Screening of crystals that contain indium for a target maximum zone-centre phonon frequency without LO shift

Among 11 crystals that contain indium, a crystal with a maximum zone-centre phonon frequency without LO shift of 183 cm⁻¹ (tolerance 20 cm⁻¹) was sought. Each candidate was calculated in turn with PET-OMAD-S+D3(BJ) in UPET.

The candidates and their known mean atomic mass were as follows.

| candidate | structure | mean atomic mass (u) |
|---|---|---|
| GaInP2 | P-4m2 | 62 |
| Y2ScInN4 | P2/m | 49 |
| Ga2InSb3 | P3m1 | 103 |
| YInB2N4 | R3m | 35 |
| GaInAs2 | P-4m2 | 84 |
| ScInN2 | I4_1/amd | 47 |
| YSc4InN6 | Cm | 39 |
| ScInBN3 | Cm | 35 |
| AlGa3InN5 | Cm | 42 |
| InAuTe2 | I-42d | 142 |
| Sc2AlIn2N5 | R3m | 42 |

Earlier results for crystals that contain indium showed that those with a higher mean atomic mass mostly had a lower maximum zone-centre phonon frequency without LO shift. This trend was used to choose the next candidate.

The initial candidate, YInB2N4, yielded a maximum zone-centre phonon frequency without LO shift of 840 cm⁻¹.

To bring the value down, a higher mean atomic mass was needed. InAuTe2, at 142 u, was calculated and returned 173 cm⁻¹.

The result met the target of 183 cm⁻¹ within the tolerance, so this was the crystal being sought.